Finding the biaxial strain in the (0001) plane that gives BaZrB2O6 (R-3) a chosen in-plane stress

Sought: the biaxial strain in the (0001) plane at which BaZrB2O6 (R-3) has an in-plane stress of −3.2 GPa, within 0.4 GPa. Calculations with PET-MAD-S 1.6 in UPET. Only the settings -2, -1, +1 and +2 % are available for runs.

Starting at +2 %, the result is 4.3 GPa. The result is too high, and more stretching needs more tensile stress. The search therefore continues with −1 %, giving −1.8 GPa. The last two runs, joined by a straight line, put the target near −1.7 %. At −2 %, the closest setting available: −3.4 GPa. The search is complete after three runs, as this result lies within tolerance.